## Target mean nearest-neighbour distance in crystals that contain nitrogen

Which of 12 crystals that contain nitrogen has a mean nearest-neighbour distance of 2.03 Å, within 0.02 Å? We calculate the mean nearest-neighbour distance for one candidate at a time with SevenNet-l3i5 in SevenNet. For all candidates, the mean atomic mass is known in advance:

| candidate | mean atomic mass (u) |
|---|---|
| Sr2ZrHfN4 (C2/m) | 62.62 |
| HfNbNO3 (P2_1) | 55.57 |
| YSc2AlN4 (P2/m) | 32.73 |
| CrN (WC type) | 33.00 |
| Al3Ga2N5 (R3m) | 29.04 |
| Ti2NbN3 (P-3m1) | 38.44 |
| NbMoCN (Pmn2_1) | 53.72 |
| Ta3Mo3N4 (P4mm) | 88.67 |
| TaNb3N4 (P2_1/m) | 64.46 |
| B4P3N (P6_3mc) | 18.77 |
| Sc2AlBN4 (Pm) | 22.97 |
| Y4AlInN6 (Pmmm) | 48.46 |

For crystals that contain nitrogen, earlier results link the two properties. Those with a higher mean atomic mass mostly have a larger mean nearest-neighbour distance. The next candidate is chosen on this basis.

First candidate: Ti2NbN3. Result: 2.14 Å. The result is above the target. Next is Sc2AlBN4, whose mean atomic mass is lower, at 22.97 u. It gives 1.80 Å. The last two results give a linear estimate: a mean atomic mass of about 33.43 u. Of the candidates left, CrN is closest, at 33.00 u. It gives 2.02 Å. The target is met by CrN, with 2.02 Å, after three runs.